Matching a required shear modulus among crystals that contain aluminium

Task: find which of 11 crystals that contain aluminium has a shear modulus of 24 GPa, within 3 GPa. Shear modulus is calculated one candidate at a time with PET-OMAD-S in UPET 0.3.1.

The table lists the formation energy of every candidate, taken from earlier calculations.

```
candidate          formation energy (eV/atom)
Al2GaIn2As5 (R3m)                      −0.289
Al2GaAs2N (I-4m2)                      −0.457
AlGa4As5 (Imm2)                        −0.333
Al3GaSb2AsP (Pm)                       −0.260
Y6AlPbC2 (P4/mmm)                      −0.571
Hf3AlN (Cmcm)                          −1.041
Al5As2P3 (R3m)                         −0.507
Ti2Al5W (Pmm2)                         −0.272
MgAl2GeN4 (I-4)                        −1.054
AlB2PN2 (P3m1)                         −0.670
AlGa3InSb5 (R3m)                       −0.101
```

Earlier results for crystals that contain aluminium mostly pair a higher formation energy with a lower shear modulus. The next candidate is chosen on that basis. The first candidate is MgAl2GeN4, with a shear modulus of 99 GPa. The value is too high. AlGa4As5, whose formation energy is higher at −0.333 eV/atom, gives 37 GPa. Linear estimate: formation energy near −0.182 eV/atom. The nearest remaining candidate, Al3GaSb2AsP at −0.260 eV/atom, gives 32 GPa. A straight line through the last two results puts the target at a formation energy of about −0.143 eV/atom. Closest among those left is AlGa3InSb5 (−0.101 eV/atom), which gives 25 GPa. With this result inside the tolerance, this crystal is the answer. The search ends.